The task is to find the pressure that brings the mean nearest-neighbour distance of La2AlFeO6 (Fm-3m) to 2.042 Å, within 0.001 Å. Each run is a calculation with r2SCAN+rVV10 in the unnamed plane-wave code. Only the settings 0, 2.5, 5 and 7.5 GPa can be computed. Values between them are not available.

At 0 GPa, the starting point, the value is 2.050 Å.

So far the result is too high. It is known that pressure usually brings the atoms closer together. The search therefore moves to 2.5 GPa. The value there is 2.042 Å.

This lies within the tolerance of the target, so the search ends.